For SnO2 (rutile), the pressure yielding a density of 7.040 g/cm³ to within 0.010 g/cm³ is sought. PBEsol calculations with VASP are used for this purpose. No settings other than 0, 1.5, 3 and 6 GPa were available for the calculations.

At 0 GPa, a value of 6.830 g/cm³ is obtained.

The current value was too low. Given that pressure raises the density, a run at 1.5 GPa was carried out, and 6.884 g/cm³ was found.

A linear estimate from the last two runs places the target near 5.8 GPa, so the closest available setting, 6 GPa, is used next and yields 7.037 g/cm³.

With 7.037 g/cm³ at 6 GPa, the target is reached. In total, three runs were required.

All runs described above are listed in the table below in the order in which they were performed.

| pressure (GPa) | density (g/cm³) |
|---|---|
| 0 | 6.830 |
| 1.5 | 6.884 |
| 6 | 7.037 |